Here the question is at which strain along [0001] under uniaxial stress the volume per atom of Na3GdBr6 (R3) comes to 32.645 Å³ (within 0.010 Å³). Calculations with PBE in VASP provide the answer. Runs are available at -0.75, 0, +0.75 and +1.5 % and at no other settings.

Our first calculation was done at 0 %. It yields 32.462 Å³.

The value so far is too low. Since stretching a crystal usually gives it more volume, the next run moved to +1.5 %, which gave 32.642 Å³. This is within the tolerance of the target value, so the search ends here after two runs.